The aim is to find which of 9 crystals that contain aluminium has a density of states near the Fermi level of 0.302 states/eV per atom, within 0.020 states/eV per atom. The density of states near the Fermi level is calculated for one candidate at a time with LDA in VASP 6.6.1. Geometries come from a prior relaxation with PBE+D3(BJ). The candidates and their known mean atomic mass are as follows.

```
candidate	structure	mean atomic mass (u)
AlP3N4	Imm2	22
Ti2AlPd3Cl2	I-4m2	64
VAlTe4	P2/m	98
VAlTe2Se2	Pm	82
Zr2AlPd3Cl2	I-4m2	75
Ti2AlPd3I2	I-4m2	87
Al4Te3	R-3m	70
AlP3N4	Pmm2	22
AlBP2	P-3m1	25
```

In earlier results for crystals that contain aluminium, the mean atomic mass and the density of states near the Fermi level mostly rise together: a higher mean atomic mass comes with a higher density of states near the Fermi level. This is used to select candidates. VAlTe4 is calculated first and gives 0.663 states/eV per atom. The result is too high, so the next candidate has a lower mean atomic mass: Ti2AlPd3Cl2, at 64 u. It gives 0.657 states/eV per atom. Above target. Next is AlP3N4 (Pmm2), chosen for its lower mean atomic mass (22 u), with the result 0.280 states/eV per atom. On a linear estimate, the target corresponds to a mean atomic mass of about 24 u. Among the candidates not yet tried, AlBP2 is closest with 25 u. Its result is 0.299 states/eV per atom. The value falls inside the tolerance. This is the crystal the search was for.